Task: among 12 crystals of three elements, find one with a volume per atom of 27.2 Å³ ± 0.6 Å³. Each candidate is calculated separately with PBE+D3 in GPAW 26.7.0. The mean atomic mass of each candidate is already known:

```json
[
  {"candidate": "Li2InPb", "structure": "Heusler", "mean atomic mass (u)": 84.0},
  {"candidate": "AlIn3N4", "structure": "P3m1", "mean atomic mass (u)": 53.4},
  {"candidate": "B2PN", "structure": "P-6m2", "mean atomic mass (u)": 16.7},
  {"candidate": "Ga2SbP", "structure": "P-4m2", "mean atomic mass (u)": 73.0},
  {"candidate": "ZnHgS2", "structure": "P-4m2", "mean atomic mass (u)": 82.5},
  {"candidate": "CsAgO", "structure": "Cmcm", "mean atomic mass (u)": 85.6},
  {"candidate": "Li2AlPb", "structure": "P4/mmm", "mean atomic mass (u)": 62.0},
  {"candidate": "Ga3InAs4", "structure": "P-43m", "mean atomic mass (u)": 78.0},
  {"candidate": "NaAlH4", "structure": "I4_1/a", "mean atomic mass (u)": 9.0},
  {"candidate": "GeSeS", "structure": "P3m1", "mean atomic mass (u)": 61.2},
  {"candidate": "GaIn2As3", "structure": "I-4m2", "mean atomic mass (u)": 87.4},
  {"candidate": "Al2AsP", "structure": "P-4m2", "mean atomic mass (u)": 40.0}
]
```

Among crystals of three elements, a higher mean atomic mass has mostly gone with a larger volume per atom in earlier results, and the search uses this.

1. Starting with AlIn3N4, the volume per atom comes out at 14.4 Å³.
2. Since that is too low, GaIn2As3, with a higher mean atomic mass of 87.4 u, is next. Result: 26.9 Å³.

This is the crystal that was looked for. Total: two runs.